Which pressure gives Al2CoCu (P4/mmm) a maximum atomic spin moment of 0.37 μB? The tolerance is 0.01 μB. Runs with WC in FLEUR settle this. These calculations start from structures relaxed with PBE. Runs are available only at the following settings: 0, 2, 4 and 8 GPa.

Run one is at 0 GPa. It gives 0.47 μB. The opening run used the extreme setting at one end. Its value lay above the target. The remaining candidates all lie on one side of it. Of these, 4 GPa comes next. It yields 0.43 μB. The last two runs define a straight line. It meets the target at about 10.0 GPa. At 8 GPa, the nearest setting, the value is 0.37 μB. This is close enough to the target. No further runs are needed.